# Determination of the biaxial strain in the (001) plane at which ThAu (Cmcm) attains a given strain normal to the plane

The question to be answered is at which biaxial strain in the (001) plane the strain normal to the plane of ThAu (Cmcm) reaches 5.2 %, within 0.4 %. It is answered by calculations with SevenNet-l3i5 in SevenNet 0.13.0. The settings at which a calculation may be performed are restricted to -3, -1.5, +1.5 and +3 %.

A first run is made at -1.5 %, and a value of 2.3 % is obtained.

It is known that a crystal that is stretched in a plane usually gets thinner across it. With the current value too low, the setting is therefore moved to -3 %, and 4.9 % is obtained.

This value is accepted, as it lies within the tolerance of the target.